The task is to pick out, among 12 crystals of space group Pc, one with a formation energy of -0.531 eV/atom, within 0.100 eV/atom. Each candidate is calculated in turn with PBEsol in VASP 6.6.1. The following table gives the known mean atomic mass for every candidate.

| candidate | mean atomic mass (u) |
|---|---|
| ZrVO4 | 34 |
| ScTaO4 | 48 |
| Pd2SeS3 | 65 |
| CoNiRhRu | 80 |
| ZnAg2SiS4 | 55 |
| SnSiO4 | 35 |
| ZrGeO4 | 38 |
| HgPdP4 | 72 |
| HgSe2C2 | 77 |
| In4As3P | 89 |
| PdPtCl4 | 74 |
| ZrHf2BCN | 81 |

In earlier calculations on crystals of space group Pc, a higher mean atomic mass has mostly been accompanied by a higher formation energy, which gives the search a sensible direction.

The search starts with ZrVO4, which gives -2.958 eV/atom. Being too low, the result points towards a higher mean atomic mass, so HgPdP4 is tried next. Its mean atomic mass is 72 u, and it yields -0.100 eV/atom. Joining the last two results with a straight line points to a mean atomic mass of about 66 u. Among those still untried, Pd2SeS3 (65 u) is nearest, and its result is -0.312 eV/atom. A straight line through the last two results puts the target at a mean atomic mass of about 58 u. Of the crystals left, ZnAg2SiS4 comes closest with 55 u, and it gives -0.513 eV/atom. With that, the target of -0.531 eV/atom is met within the tolerance, and the search has found its crystal after four runs.